This protocol describes a search for the strain along [100] under uniaxial stress at which the minimum direct gap of TaNbN2 (C2) equals 0.337 eV within 0.010 eV. All runs use LDA in VASP. Before these calculations, all structures were relaxed with PBE. In this protocol, the allowed settings are fixed to -3.6, -2.4, -1.2 and 0 %. Intermediate settings cannot be run.

We start at 0 % and obtain 0.480 eV. Because the opening run was made at an extreme setting and already gave a value that is too high, the search can only move in one direction. We continue with −1.2 %, which yields 0.411 eV.

The last two runs, joined by a straight line, point to roughly −2.5 %. At −2.4 %, the nearest setting available, the result is 0.336 eV. This lies within the tolerance around the target of 0.337 eV, so the search ends after three runs.